Finding the biaxial strain in the (001) plane that gives Ir (fcc) a target density of states near the Fermi level

Target: a density of states near the Fermi level of 0.86 states/eV per atom for Ir (fcc), within 0.01 states/eV per atom. Setting varied: biaxial strain in the (001) plane. Each run is calculated with r2SCAN in the unnamed plane-wave code. Runs are available only at the following settings: -1.5, 0, +1.5 and +3 %.

A first calculation at 0 % gives 0.88 states/eV per atom. The result lies above the target. To find the direction, a second run at +1.5 % is needed, and it gives 0.91 states/eV per atom. A straight line through the last two runs reaches the target at about -1.0 %. The nearest available setting is -1.5 %, which gives 0.86 states/eV per atom. The search ends at -1.5 %, where the result of 0.86 states/eV per atom is within the tolerance.